### The volume per atom of Al4InN5 (R-3m) as a function of biaxial strain in the (0001) plane, with a search for a target value

For Al4InN5 (R-3m), I want the biaxial strain in the (0001) plane that puts the volume per atom at 9.00 Å³, within 0.02 Å³. The runs use PBEsol in VASP. The available settings are -2.25, -1.5, -0.75 and 0 %, and I have no runs between them.

At −2.25 %, the first result is 8.78 Å³. The value so far is too low. Since stretching a crystal usually gives it more volume, I moved to −0.75 %, which gave 9.01 Å³. This falls within the tolerance, so I ended the search.